## Finding the strain along [0001] under uniaxial stress that gives CdHgTeSe (P3m1) the volume per atom we want

At what strain along [0001] under uniaxial stress does the volume per atom of CdHgTeSe (P3m1) reach 32.13 Å³, to within 0.01 Å³? In this example we answer that question with r2SCAN calculations in VASP. We are limited to a fixed set of settings here, namely -1.5, -1, -0.5 and 0 %, so no other values can be chosen.

The first run, at 0 %, gives 32.26 Å³.

So far the value is too high. Since stretching a crystal usually gives it more volume, the next setting to try is -0.5 %, which gives 32.20 Å³.

Fitting a straight line to the last two runs puts the target at about -1.08 %. Running at the nearest available setting, -1 %, we obtain 32.13 Å³.

The result is close enough to the target value of 32.13 Å³, so no further runs are needed.